Which of the crystals that contain niobium has the required Young's modulus

Target: a Young's modulus of 443 GPa, within 10 GPa, among 12 crystals that contain niobium. Candidates were calculated one by one with PET-OMat-S in UPET. For each candidate, the formation energy from earlier calculations is as follows:

| candidate | formation energy (eV/atom) |
|---|---|
| TaNb2CN2 (C2) | -0.91 |
| Ta3NbC4 (Cmmm) | -0.61 |
| TiNbCN (I-4m2) | -1.06 |
| TiNbW2Si4 (Pmm2) | -0.22 |
| HfNb2MoN4 (P2/m) | -0.93 |
| ZrNbNi2 (Pm) | -0.28 |
| TaNbS8 (P422) | -0.55 |
| Hf2Nb2CN3 (Pm) | -1.29 |
| Ta2Nb2WGe5 (R-3m) | 0.17 |
| TiTaNb2Rh4 (Amm2) | -0.52 |
| TiTa8NbMo2 (P-1) | -0.05 |
| HfNbN2 (P4/mmm) | -1.37 |

Among earlier results for crystals that contain niobium, those with a higher formation energy mostly have a lower Young's modulus, which guides the choice here.

First up is TaNb2CN2: its Young's modulus comes out at 487 GPa. The result is above the target, so we moved to Ta3NbC4, whose formation energy is higher at -0.61 eV/atom. It gives 443 GPa. So this is the one, and the search is complete after two runs.